Exercise: screening crystals of space group P-62m for a chosen bulk modulus

In this exercise I search 8 crystals of space group P-62m for a bulk modulus of 36.8 GPa, within 2.0 GPa, calculating one candidate at a time with MACE-MPA-0 in MACE. For each candidate, the mean nearest-neighbour distance is known from earlier work, and I collect the values in the following table.

| candidate | mean nearest-neighbour distance (Å) |
|---|---|
| TiNbGe | 2.6094 |
| Hf3Sn3O2 | 2.4458 |
| Sc10Si3Ge3 | 2.7597 |
| VGaP | 2.4929 |
| ZrZnSi | 2.5921 |
| Hf3P2S3 | 2.5504 |
| Hf3Bi2S3 | 2.6543 |
| Mg10CdPb | 3.1541 |

To pick candidates, I rely on what earlier results show for crystals of space group P-62m: those with a larger mean nearest-neighbour distance mostly have a lower bulk modulus.

I begin the search with Sc10Si3Ge3 and obtain 78.0 GPa. I need a lower value, so I go to a crystal with a larger mean nearest-neighbour distance. For Mg10CdPb, with 3.1541 Å, I get 36.8 GPa. With this result I have found the crystal I was looking for.